Biaxial strain in the (0001) plane required for a target band gap in S (P3_121)

S (P3_121): the biaxial strain in the (0001) plane is sought at which the band gap equals 2.37 eV within 0.01 eV. Runs use r2SCAN+D4 in VASP 6.6.1. The available settings are limited to 0, +0.75, +1.5 and +2.25 %.

At 0 % the result is 2.27 eV.

The first run used the setting at one end of the range, and its value came out too low. That leaves only the settings on one side, so +1.5 % is tried next. It gives 2.37 eV.

The target is 2.37 eV, and this result is within tolerance. The search ends after two runs.